For HfSn3O6 (P4/mmm), I searched for the pressure that gives a volume per atom of 13.374 Å³, within 0.020 Å³. The runs used revTPSS in VASP 6.6.1. The settings available to me are 0, 2, 4 and 6 GPa, and nothing in between.

I started at 0 GPa. That gives 13.672 Å³.

Right now the value is too high. Since pressure lowers the volume per atom, I moved to 4 GPa. The value there is 13.375 Å³.

This one is within the tolerance. The search is finished.